Matching a set maximum zone-centre phonon frequency without LO shift within a group of crystals of space group I4mm

We search 9 crystals of space group I4mm for a maximum zone-centre phonon frequency without LO shift of 569 cm⁻¹, within 30 cm⁻¹. Each candidate needs its own calculation. These use PET-MAD-S 1.6 in UPET.

The table below lists the mean nearest-neighbour distance of each candidate from earlier calculations.

| candidate | mean nearest-neighbour distance (Å) |
|---|---|
| LaScInN3 | 2.219 |
| GaIn2SbAs2 | 2.722 |
| BePb4Se4S | 2.586 |
| TaVO5 | 1.796 |
| ScGaInN3 | 2.110 |
| HfWO5 | 1.860 |
| TiWO5 | 1.842 |
| SnPb4SeS4 | 2.890 |
| ZrWO5 | 1.864 |

We know something about crystals of space group I4mm from earlier results. When their mean nearest-neighbour distance rises, their maximum zone-centre phonon frequency without LO shift mostly falls. So a candidate with a larger mean nearest-neighbour distance likely has a lower maximum zone-centre phonon frequency without LO shift.

We begin with TiWO5, which gives 1023 cm⁻¹. The result is above the target. The next candidate should have a larger mean nearest-neighbour distance. We take LaScInN3, whose mean nearest-neighbour distance is 2.219 Å. It gives 569 cm⁻¹. The tolerance is met. We have found the crystal we were looking for.